To find the biaxial strain in the (001) plane that brings the density of SiGe2SnO8 (Pmmm) to 5.880 g/cm³, within a tolerance of 0.010 g/cm³, a sequence of rigid-ion Morse calculations was run with LAMMPS. In practice this question can only be addressed at -1.5, -0.75, 0, +0.75 and +1.5 %, since these are the only settings at which runs are possible.

The opening run is made at 0 % and returns 5.950 g/cm³. The result so far was too high, and since stretching a crystal usually lowers its density, the next run used +1.5 %, which gave 5.812 g/cm³. A linear estimate based on the two latest runs gives roughly +0.76 %, and the calculation at the closest available setting, +0.75 %, returns 5.881 g/cm³. The result is therefore close enough to the target, and the search concluded after three runs.